Goal: the biaxial strain in the (0001) plane at which the minimum direct gap of RbKSn2O3 (R-3m) reaches 1.63 eV, within 0.01 eV. Calculations use HSE06@PBE in GPAW. Geometry relaxation was done separately, using LDA. The available settings are -0.8, 0, +0.8 and +1.6 %. No others can be run.

At 0 %, the first calculation gives 1.55 eV. The value lies below the target. A second run at −0.8 % should show the direction. It gives 1.50 eV. A straight line through the last two runs reaches the target at about +1.28 %. The nearest available setting is +1.6 %. It gives 1.64 eV. This lies within the tolerance. The search ends.

Here are the runs, in the order in which they were done.

```
strain (%)  minimum direct gap (eV)
0                              1.55
−0.8                           1.50
1.6                            1.64
```